The task is to determine the pressure that brings the mean nearest-neighbour distance of CaCl2 (rutile) to 2.72 Å, allowing a deviation of 0.01 Å. Each run is an SCAN calculation in VASP 6.6.1. Consider only 0, 1.5, 3 and 6 GPa, since runs at any other setting are not possible here.

We begin at 1.5 GPa and obtain 2.69 Å.

The current result is too low. It is known that pressure usually brings the atoms closer together. The search therefore moves to 0 GPa, which gives 2.73 Å.

The value is accepted. In total, two runs were made.